Among 13 crystals of space group P3m1 that contain carbon, we look for one whose density comes to 7.78 g/cm³ within 0.30 g/cm³, calculating the density with r2SCAN in the unnamed code for one candidate after another.

What is known in advance is the mean atomic mass of each candidate, set out below.

```
candidate	mean atomic mass (u)
HfMoSi2C4	47.3
TaSiC2	58.3
VSiC2	25.8
NbMo2CN2	54.1
Si5SnC6	27.6
WMoSi2C4	48.0
ZrNb2CN2	52.8
Zr2TaSiC4	54.9
Zr3Nb3C4	60.0
Ta2WCN2	97.6
Si3Sn2C3	44.7
ZrTaCN	74.5
Zr2Si4Ge5C	55.8
```

Previous calculations on crystals of space group P3m1 that contain carbon indicate that the density is mostly higher where the mean atomic mass is higher. This relation, limited to crystals of space group P3m1 that contain carbon, is used to choose the next candidate.

We begin with WMoSi2C4, for which the calculation gives 6.94 g/cm³. As the last result is too low, we move to ZrNb2CN2, whose mean atomic mass is higher at 52.8 u, and obtain 7.71 g/cm³. With this value inside the tolerance, the crystal in question has been found.